**Matching a wanted band gap among crystals that contain magnesium**

Using vdW-DF-cx in SIESTA 5.4.2, I searched 9 crystals that contain magnesium for a band gap of 1.25 eV, within 0.10 eV, one calculation at a time. Before these calculations, I had relaxed the crystal structures with HSE06. Here is the mean atomic mass of each candidate, known in advance:

| candidate | structure | mean atomic mass (u) |
|---|---|---|
| La2MgTiO6 | R-3 | 45 |
| La2MgHfO6 | R-3 | 58 |
| Mg2Hg3Te5 | I-4m2 | 129 |
| Mg4Cd5HgTe10 | C222 | 107 |
| La2MgGeO6 | R-3 | 47 |
| Mg4CdHg5Te10 | C2 | 124 |
| SrMg2As2 | P-3m1 | 57 |
| La2MgSiO6 | R-3 | 43 |
| Mg2Cd3Te5 | I-4m2 | 102 |

Earlier results offer a useful hint for crystals that contain magnesium. Those with a higher mean atomic mass mostly have a smaller band gap, so I chose with that in mind.

1. I began with La2MgTiO6 and got 3.34 eV.
2. The result is above the target, so I picked Mg2Cd3Te5, whose mean atomic mass is higher at 102 u. It gives 1.34 eV.

This is the crystal I was looking for, and the search ends after two runs.